A target minimum direct gap among crystals that contain tellurium

This search covers 13 crystals that contain tellurium. The goal is a minimum direct gap of 1.454 eV, within 0.050 eV. Each candidate is calculated in turn with PBE0 in VASP 6.6.1. Before these calculations, all structures had been relaxed with PBE+D3(BJ).

The table below gives the known mean atomic mass of every candidate.

```
candidate    structure  mean atomic mass (u)
Ga2TeSe          P-3m1                 86.50
InSb3Te3Se3        R3m                109.98
Ga4Te2SeS         P3m1                 80.64
GaInTe2          P-6m2                109.94
BiSb3Te4S2          Cm                114.88
Ga8Te2Se3S3       P3m1                 71.63
In2TeSe            R3m                109.05
Ga3InTe4          P3m1                104.30
Sb4Te5S             Pm                115.71
AlAuTeSe          Pmm2                107.63
W3MoTe2Se6        Pmm2                114.71
Mo4Te5S3            Pm                 93.17
Bi2Te3            R-3m                160.15
```

Candidates are chosen with one trend in mind. In earlier results for crystals that contain tellurium, those with a higher mean atomic mass mostly show a smaller minimum direct gap.

Candidate one is GaInTe2. Its calculated minimum direct gap is 1.602 eV.

This lies above the target. Next is BiSb3Te4S2, whose mean atomic mass is higher, at 114.88 u. Its result is 0.764 eV.

The value is too low. The next crystal, InSb3Te3Se3, has a lower mean atomic mass of 109.98 u. The result is 1.184 eV.

The search stops with no crystal found. To fit, a crystal would need a mean atomic mass of at least 109.94 u and at most 109.98 u. This follows from the results of three runs and from the rule used to pick candidates. No remaining candidate has such a mean atomic mass. The nearest value came from GaInTe2, which has 1.602 eV.